# Searching among crystals of space group I4/mmm for a set value of electronic permittivity

The question is which of 11 crystals of space group I4/mmm has an electronic permittivity of 2.462, within 0.040. The electronic permittivity is calculated one candidate at a time with PBE in the unnamed plane-wave code.

Earlier calculations give the minimum direct gap for every candidate. The following table lists them.

```
candidate	minimum direct gap (eV)
Rb3Na2Br5	3.80
SrCa2F6	7.07
Na4LiH5	3.89
SrPb2F6	4.47
K3Na2Br5	4.00
Cs2RbF3	5.40
Ta2O5	1.71
Cs2RbBr3	4.21
Cs2RbCl3	4.80
CdPb2F6	4.10
Na4LiBr5	4.07
```

The choice of candidates follows a trend seen in earlier results for crystals of space group I4/mmm. In these, a larger minimum direct gap usually comes with a lower electronic permittivity.

The search begins with CdPb2F6, which gives an electronic permittivity of 3.307. The target is lower than this result. A candidate with a larger minimum direct gap is therefore chosen. SrCa2F6, at 7.07 eV, gives 2.253. The value is below the target. The next candidate needs a smaller minimum direct gap. Cs2RbF3 has 5.40 eV and gives 2.223. The result for Cs2RbF3 runs against the rule. Clearly minimum direct gap is not the only factor. We were below the target. Following the rule of thumb, we tried Cs2RbCl3, whose minimum direct gap of 4.80 eV is smaller. The result was 2.338. From a linear estimate through the last two points, the target lies at a minimum direct gap of about 4.15 eV. Cs2RbBr3, at 4.21 eV, comes closest and returns 2.490. This crystal fulfils the target of 2.462. The search is complete.